This section describes a search among 8 crystals of space group P2_1/m that contain oxygen for a static permittivity of 6.0 (tolerance 0.6). Candidates were calculated sequentially with PBEsol in VASP. For reference, the values of band gap obtained in earlier calculations are summarised below for all candidates.

```
candidate	band gap (eV)
LaYO3	3.9
CsClO3	5.5
LaScO3	3.8
KClO3	5.4
LaAlO3	4.3
RbClO3	5.5
LuScO3	3.9
GeSO3	3.1
```

Earlier results for crystals of space group P2_1/m that contain oxygen show that those with a larger band gap mostly have a lower static permittivity, and this trend was used to guide the choice of candidates.

We began with RbClO3, obtaining a static permittivity of 4.8. As the result falls short of the target, we turned to KClO3, whose band gap is smaller (5.4 eV). The calculated value is 5.1. The result is under the target, so we moved to LaAlO3, a crystal with a smaller band gap (4.3 eV). Its value is 14.8. After three runs, the search was stopped without a match. On the basis of the results obtained and the rule used to guide the search, the crystal sought should have a band gap between 4.3 eV and 5.4 eV, but none of the untried candidates falls within this range. The closest value found was that of KClO3, at 5.1.